Adjusting biaxial strain in the (001) plane to reach a target effective hole mass in WMo3Se4S4 (Pm)

The aim of this series is to determine at which biaxial strain in the (001) plane the effective hole mass of WMo3Se4S4 (Pm) reaches 0.771 mₑ, within 0.010 mₑ. Calculations with PBE in CP2K are used to answer this. The structures used here were relaxed beforehand with rev-vdW-DF2. The available settings are limited to -2, -1, 0, +1 and +2 %, and calculations at intermediate values are not possible.

The initial run was made at 0 % and produced 0.883 mₑ.

This value is too high, and a single run does not show in which direction to proceed. A second run was therefore made at −1 %, giving 0.961 mₑ.

On a straight-line estimate through the last two results, the target lies at about +1.4 %. The next run was therefore made at +1 %, the nearest possible setting, and gave 0.823 mₑ.

A straight line through the last two runs reaches the target at about +1.8 %. The nearest available setting is +2 %, which gave 0.775 mₑ.

The result is within the tolerance, so no further runs are required.

The following table records each of these runs in the sequence in which it was performed.

```
strain (%),hole mass (mₑ)
0,0.883
-1,0.961
1,0.823
2,0.775
```